Calculations with rev-vdW-DF2 (CP2K) were used to establish which biaxial strain in the (001) plane brings the volume per atom of RuSb2 (Pnnm) to 22.087 Å³, with a tolerance of 0.060 Å³. Only the settings -2, -1, 0, +1 and +2 % were accessible in the calculations.

The search begins at 0 %, where the result is 22.371 Å³. So far the result is too high, and stretching a crystal usually gives it more volume. The search therefore moves to -2 %, where the value is 21.757 Å³. Joining the last two runs by a straight line gives an estimate of about -0.9 %, and the closest setting that can be used, -1 %, gives 22.055 Å³. Since this is within the tolerance, no further runs are needed, and the search is complete after three runs.

For reference, the runs discussed above are summarized below in chronological order.

```
strain (%)  volume per atom (Å³)
0                         22.371
-2                        21.757
-1                        22.055
```